Which of 16 crystals that contain oxygen has a mean nearest-neighbour distance of 1.9660 Å, within 0.0300 Å? We calculate the mean nearest-neighbour distance with TPSS in VASP 6.6.1, one candidate at a time.

Each candidate has a known mean atomic mass, as follows:

```
candidate         structure  mean atomic mass (u)
BaTaAsO2             P4/mmm                    85
TiGeO3                 P4mm                    34
SrRuO3     cubic perovskite                    47
NaLiTa2O6              Cmmm                    49
CdO               rock salt                    64
LaLuO3                 P3m1                    72
KLaTiO4              P4/nmm                    41
Ba2TaSbO6             Fm-3m                    67
Sr2PdO3                Immm                    55
ZnSO4                   I-4                    27
Sr2TiIrO6            P4/mmm                    51
TaSi2BiO8             I-4m2                    48
LuYSi2O7                 C2                    39
Y6O                   P-31m                    78
KLaSn2O6             P4/mmm                    51
MoO2               P4_2/mnm                    43
```

In crystals that contain oxygen, mean atomic mass and mean nearest-neighbour distance mostly rise together: a higher mean atomic mass goes with a larger mean nearest-neighbour distance. Earlier results show this, and we use it here.

First candidate: ZnSO4. Result: 1.5676 Å. Below the target. Next candidate: Sr2TiIrO6, with a higher mean atomic mass of 51 u. Result: 2.1227 Å. A straight line through the last two results reaches the target at a mean atomic mass near 44 u. The closest candidate still left is MoO2 (43 u), which gives 1.9706 Å. That matches the target. The search stops here.